Calculations with PBE in CP2K, made one candidate at a time, are used to find which of 16 crystals that contain iridium reaches a mean nearest-neighbour distance of 2.62 Å, within 0.02 Å. The table below gives the mean atomic mass, already known, for each of the candidates.

| candidate | structure | mean atomic mass (u) |
|---|---|---|
| ZrIr3 | Cu3Au type | 166.97 |
| PdIrSi2 | Pmn2_1 | 88.70 |
| TaIr3 | Cu3Au type | 189.40 |
| V3IrO6 | R3m | 44.10 |
| NaIrSi3 | I4mm | 59.89 |
| CaIrSO2 | P4/mmm | 59.27 |
| TiAlIr | P3m1 | 89.02 |
| NiPtIr2Si4 | Pm | 93.82 |
| HfCo2RhIr3As4 | Amm2 | 115.96 |
| NiCu2Ir | Cm | 94.50 |
| PtIr | P-3m1 | 193.65 |
| Al8Cu3Ir | C2 | 49.89 |
| LaIr3Si2 | P6/mmm | 128.62 |
| PtIrSi2 | Pmm2 | 110.87 |
| Ir2N | antifluorite | 132.82 |
| IrMoSiGe | Pmm2 | 97.22 |

Previous results for crystals that contain iridium suggest a useful rule: where the mean atomic mass is higher, the mean nearest-neighbour distance is mostly larger too. The search makes use of this.

We start with NaIrSi3, which gives 2.53 Å. To bring the value up, the next choice has a higher mean atomic mass: PdIrSi2, at 88.70 u, giving 2.41 Å. The result for PdIrSi2 is further from the target than before, against the rule of thumb, which means the mean atomic mass does not tell the whole story. The search goes on regardless. To bring the value up, the next choice has a higher mean atomic mass: LaIr3Si2, at 128.62 u, giving 2.60 Å. This crystal is the one the search set out to find.